At which biaxial strain in the (100) plane does the volume per atom of SiGe (Pmma) reach 22.3 Å³, within 0.1 Å³? Calculations with PBEsol in GPAW 26.7.0 can answer this. Runs were possible at a fixed set of settings only. These were -1.2, 0, +1.2 and +2.4 %.

The search begins at 0 %, with a result of 21.4 Å³. The current value is too low. Here the physics helps, since stretching a crystal usually gives it more volume. The next setting is therefore +2.4 %. It gives 22.3 Å³. That meets the target of 22.3 Å³, so the search is over.